For AlIn2N3 (Cmc2_1), the aim was to find the biaxial strain in the (100) plane at which the mean nearest-neighbour distance reaches 1.9991 Å, to within 0.0010 Å. The calculations were made with PBEsol in Quantum ESPRESSO. Only the settings 0, +0.75, +1.5 and +2.25 % can be run, and no values in between.

The calculation at +0.75 %, the first of the series, gave 1.9853 Å.

With the result too low, I relied on the fact that stretching a crystal usually moves its atoms apart. That points towards +2.25 %, which gave 1.9987 Å. With this result the target is met within the tolerance, after two runs.